At which biaxial strain in the (001) plane does the band gap of Zn2BeHgTe4 (C2) reach 0.81 eV, within 0.01 eV? I answer this with PBEsol calculations in GPAW. I can only run the calculations at 0, +0.8, +1.6 and +2.4 %, so the answer must be picked from these settings.

I start at 0 % and get 0.97 eV. Because the first setting was already the last one available in its direction, a value that is too high leaves me with one side to search. I pick +1.6 % and obtain 0.81 eV. This is close enough. The answer is +1.6 %, with 0.81 eV.